**Target density in crystals that contain germanium**

Search among 13 crystals that contain germanium for a density of 4.864 g/cm³ (tolerance 0.200 g/cm³). Each candidate run separately, LDA in Quantum ESPRESSO 7.5.

Candidates with their known mean atomic mass:

| candidate | structure | mean atomic mass (u) |
|---|---|---|
| ZrTiSiGe | Pm | 59.95 |
| Al4GeC2 | R3m | 29.23 |
| MnFe2Ge | Heusler | 59.81 |
| WMoSi2Ge2 | Amm2 | 80.20 |
| MnGe | P2_13 | 63.78 |
| Si2GeSn | P-4m2 | 61.88 |
| SiGe3 | P-3m1 | 61.49 |
| TiGe3 | I4/mmm | 66.44 |
| HfGeS | P4/nmm | 94.39 |
| Pd2Ge | P-62m | 95.16 |
| SiGeO4 | F-43m | 27.45 |
| Ti2SiGe | P-6m2 | 49.11 |
| GeTe | rock salt | 100.11 |

Guide for the search: in earlier results for crystals that contain germanium, density mostly rises with mean atomic mass, a higher mean atomic mass going with a higher density.

MnFe2Ge first. Result 9.250 g/cm³. Above target, so lower mean atomic mass next: SiGeO4, mean atomic mass 27.45 u, gives 2.458 g/cm³. To bring the result up, Ti2SiGe is calculated next, with a higher mean atomic mass of 49.11 u. It gives 4.956 g/cm³. This crystal fits. No further candidates checked.